The aim is to identify, among 11 crystals of three elements, a crystal whose minimum direct gap is 1.5 eV to within 0.1 eV. Candidates are calculated one after another with LDA using PySCF. Prior to these calculations, all structures had been relaxed using r2SCAN+D3(BJ).

The mean atomic mass of each candidate is already known and is listed below.

| candidate | structure | mean atomic mass (u) |
|---|---|---|
| Bi2Te2Se | R3m | 150 |
| InH2N | P3m1 | 33 |
| WMoSe4 | P-6m2 | 99 |
| AlH2N | P3m1 | 11 |
| As3PS6 | Pm | 45 |
| Sb2Te2Se | R3m | 116 |
| ScInSe3 | P3m1 | 79 |
| Ag2IBr | P6_3mc | 106 |
| Sb4Se3S3 | Pmc2_1 | 82 |
| WMoSe4 | Pmma | 99 |
| BiSbTe3 | C2/m | 143 |

The choice of candidate is guided by earlier results for crystals of three elements: where the mean atomic mass is higher, the minimum direct gap is mostly smaller.

The first calculation, for As3PS6, yields 0.5 eV.

This result is too low. A crystal with a lower mean atomic mass is therefore next. This is AlH2N, with a mean atomic mass of 11 u. It gives 4.9 eV.

On a straight line through the last two points, the target corresponds to a mean atomic mass of approximately 37 u. The nearest remaining crystal, InH2N (33 u), gives 1.8 eV.

After three runs, the search is complete and has not found the wanted crystal. The interval from 33 u to 45 u is where its mean atomic mass is expected to lie, judging by the results so far and the search rule, yet no remaining candidate falls inside it. The value closest to the aim of 1.5 eV was 1.8 eV, obtained for InH2N.